# Finding the strain along [100] under uniaxial stress at which MnFeNi2 (C2/m) reaches a target Fermi velocity

The question is which strain along [100] under uniaxial stress gives MnFeNi2 (C2/m) a Fermi velocity of 2.101 ×10⁵ m/s, with a tolerance of 0.004 ×10⁵ m/s. AM05 calculations in VASP 6.6.1 settle it. The calculations start from structures already relaxed with PBE. The available settings are -1, 0, +1 and +2 %. No other setting can be run.

First, 0 %: the run gives 2.132 ×10⁵ m/s. Since the result is too high and a single run says nothing about direction, +1 % is tried next. The result is 2.161 ×10⁵ m/s.

By a straight line through the last two runs, the target lies at about -1.1 %. Taking the nearest setting, -1 %, the result is 2.102 ×10⁵ m/s. Since the result is within the tolerance, the search ends.